The question addressed here is which of 11 films with (001) faces reaches an ionisation energy of 5.389 eV, with a tolerance of 0.100 eV. It is answered by calculating the ionisation energy with HSE06@PBE in GPAW, candidate by candidate. The calculations start from structures that had already been relaxed at the PBEsol level. The band gap of each candidate is known from earlier calculations and is listed below.

| candidate | crystal structure | film | band gap (eV) |
|---|---|---|---|
| Na3PS3O(001) | – | 14 Å, O at the surface | 3.35 |
| KClO4(001) | Pnma | 7.3 Å | 7.65 |
| CsCl(001) | rock salt | 3.5 Å | 5.61 |
| Si(001) | diamond | 12.2 Å, H-capped | 1.73 |
| AlHO2(001) | Pa-3 | 9.5 Å | 6.00 |
| Si2GeN4(001) | P2_1/m | 13.6 Å | 4.45 |
| ZnSnO3(001) | C2/m | 17.6 Å | 3.00 |
| BeO(001) | P4_2/mnm | 12.1 Å | 7.15 |
| NbGaO4(001) | C2/m | 12.6 Å | 5.35 |
| PbSe(001) | rock salt | 12.2 Å | 1.25 |
| SrS(001) | rock salt | 9.0 Å | 3.61 |

For films with (001) faces, previous results show a tendency for the ionisation energy to be higher where the band gap is larger. This is used to guide the search.

BeO(001) is taken as the starting candidate, and its ionisation energy is found to be 8.350 eV. That is too high, so the next candidate has a smaller band gap: Na3PS3O(001), at 3.35 eV. It gives 5.599 eV. The straight line defined by the last two results meets the target at a band gap of approximately 3.06 eV. The next calculation is therefore for ZnSnO3(001), whose band gap of 3.00 eV is the closest available, and it gives 9.119 eV. The result for ZnSnO3(001) moved away from the target, contrary to the rule of thumb, which shows that the band gap alone does not decide the outcome. The search continues. With the value too high, PbSe(001) is chosen next for its smaller band gap of 1.25 eV. The calculation returns 4.641 eV. Linear estimation from the two latest results points to a band gap near 1.54 eV. The remaining candidate closest to this is Si(001) (1.73 eV), for which the result is 5.326 eV. The result is within the tolerance, and the search ends with this crystal.